For Ga2TeSe (P-6m2), the pressure is sought at which the lattice parameter c comes to 15.1664 Å within 0.0500 Å. The runs use PBE+D3(BJ) in GPAW 26.7.0. Calculations are available only at the following settings: 0, 2, 4 and 8 GPa.

Starting at 0 GPa, the value comes out as 16.2817 Å. Because pressure usually shortens the lattice parameters and the value so far is too high, 4 GPa is the setting to try next. It gives 15.5277 Å. Still short of the target, the next run goes further, to 8 GPa, and yields 15.1996 Å. This is within the tolerance, which ends the search after three runs.